There are 12 candidates, all crystals of space group Imm2. The goal is a band gap of 6.78 eV, with a tolerance of 0.10 eV. Calculations use GLLB-SC in GPAW, one crystal at a time. The structures were relaxed beforehand with PBE. The mean atomic mass of all candidates is already at hand:

```
candidate  mean atomic mass (u)
BaCaZr2O6                  45.6
AlGa2As3                   65.2
B3SbAs2                    50.7
Al3Ga2As5                  59.5
Zn4HgTe5                  110.0
ZnCd4Te5                  115.3
AlGa4P5                    46.1
HfGeSn2O8                  51.4
CsTlBrF2                   91.0
ZnCd2SeS2                  72.2
GaIn2AsP2                  72.7
Ge2N2O                     37.9
```

The choice is guided by earlier results for crystals of space group Imm2. There, a higher mean atomic mass usually means a smaller band gap. The search starts with Al3Ga2As5. The result is 1.97 eV. That is too low. The next candidate has a lower mean atomic mass: BaCaZr2O6, at 45.6 u. It gives 6.73 eV. This crystal fits the requirement. No further candidates are needed.